The aim is to find which of 9 films that contain tungsten has a work function of 4.5 eV, to within 0.1 eV. The work function is calculated for one candidate at a time with r2SCAN+SOC in the unnamed code.

Previously calculated values of the mean nearest-neighbour distance are as follows for each candidate.

```json
[
  {"candidate": "Nb2W(001)", "crystal structure": "I4/mmm", "film": "14.6 Å", "mean nearest-neighbour distance (Å)": 2.7605},
  {"candidate": "NbW(010)", "crystal structure": "Cmmm", "film": "6.8 Å", "mean nearest-neighbour distance (Å)": 2.7493},
  {"candidate": "Ta3WMo2(101)", "crystal structure": "P4/mmm", "film": "9.1 Å", "mean nearest-neighbour distance (Å)": 2.6904},
  {"candidate": "Ta8W(100)", "crystal structure": "I4/mmm", "film": "19.6 Å", "mean nearest-neighbour distance (Å)": 2.7791},
  {"candidate": "Zr2WSi2(100)", "crystal structure": "P4/mbm", "film": "13.3 Å", "mean nearest-neighbour distance (Å)": 2.5732},
  {"candidate": "WGe2(101)", "crystal structure": "I4/mmm", "film": "12.3 Å", "mean nearest-neighbour distance (Å)": 2.6450},
  {"candidate": "Ti2ReWSi2(10-10)", "crystal structure": "–", "film": "8 Å, W at the surface", "mean nearest-neighbour distance (Å)": 2.4900},
  {"candidate": "WB3(10-10)", "crystal structure": "R-3m", "film": "6.0 Å", "mean nearest-neighbour distance (Å)": 1.8028},
  {"candidate": "W3Mo(010)", "crystal structure": "Cmmm", "film": "6.7 Å", "mean nearest-neighbour distance (Å)": 2.6811}
]
```

The choice is guided by earlier results for films that contain tungsten: in these, the work function is mostly smaller where the mean nearest-neighbour distance is larger. The first calculation, for Nb2W(001), gives a work function of 3.9 eV. The value is below the target. The next candidate has a smaller mean nearest-neighbour distance: Ti2ReWSi2(10-10), at 2.4900 Å, which gives 4.6 eV. This crystal is therefore the one that was looked for, and no further candidates need checking.